### Finding the biaxial strain in the (001) plane that gives SiGeO4 (C2) the wanted band gap

Goal: find the biaxial strain in the (001) plane at which SiGeO4 (C2) has a band gap of 4.029 eV, give or take 0.009 eV. Method: PBEsol in GPAW. For this check, the available settings are -0.75, 0, +0.75 and +1.5 %, so the answer has to come from one of those.

Starting point 0 %, result 3.991 eV.

The value is below the target, but one run says nothing about the slope. A second run at -0.75 % gives 4.029 eV.

That meets the target of 4.029 eV within the tolerance. The search is finished.